Question: which of 9 crystals of space group Pmm2 reaches a density of 4.9 g/cm³, within 0.2 g/cm³? I answer it one calculation at a time, with PBE in the unnamed plane-wave code.

Known mean atomic mass for all candidates:

```
candidate,mean atomic mass (u)
Si3Ge,39.2
TlHg3S2,145.0
ZnS,48.7
ZrAl3B3N,27.3
GaAl3As4,56.3
BiN,111.5
Na,23.0
CsMg3,51.5
Ga3InAs4,78.0
```

Previous results for crystals of space group Pmm2 link mean atomic mass and density. Those with a higher mean atomic mass mostly have a higher density, and I choose on that basis. The first calculation, for Na, gives 1.0 g/cm³. Below target. The next choice is Ga3InAs4, with a higher mean atomic mass of 78.0 u, giving 5.2 g/cm³. Too high. Moving to a lower mean atomic mass, the next choice is GaAl3As4 (56.3 u), which yields 4.0 g/cm³. The search did not find the crystal. I expect its mean atomic mass to be between 56.3 u and 78.0 u, given the results so far and the rule that guided the search. No untried candidate lies in that window. The nearest was Ga3InAs4, at 5.2 g/cm³.